**Looking among palladium-doped crystals that contain silicon for one with a given substitution energy**

Which of these 8 palladium-doped crystals that contain silicon has a substitution energy of 0.669 eV, give or take 0.030 eV? One candidate at a time, PET-OMat-S calculations in UPET answer that. From earlier calculations, the change in volume per atom of each candidate is already known:

```
candidate   crystal structure                                                             defect  change in volume (%)
LaIrSi3                  I4mm                                         Pd-doped, cell of 25 atoms                 0.199
HfTiIr2Si4                 Pm                                         Pd-doped, cell of 32 atoms                 0.549
CoSi2                    R-3m  Pd-doped, −1% biaxial strain in the (111) plane, cell of 24 atoms                 2.469
Pt2SiGe                    Pm                                         Pd-doped, cell of 32 atoms                -0.077
Ni3Si              Cu3Au type                                         Pd-doped, cell of 32 atoms                 1.479
Si3N4                    P31c                                         Pd-doped, cell of 28 atoms                 2.954
NiRuSi4                P4/mmm                                         Pd-doped, cell of 24 atoms                 0.426
NiPtSi2                Pmn2_1                                         Pd-doped, cell of 32 atoms                 1.258
```

To pick the next candidate, it helps that earlier results for palladium-doped crystals that contain silicon show the substitution energy mostly rising with the change in volume per atom: a larger change in volume per atom tends to mean a higher substitution energy.

1. Starting with Pd-doped Pt2SiGe, the result is 0.069 eV.
2. Since the result is below the target, I picked Pd-doped LaIrSi3, with a larger change in volume per atom of 0.199 %, and got 0.661 eV.

Close enough: this is the crystal that was wanted.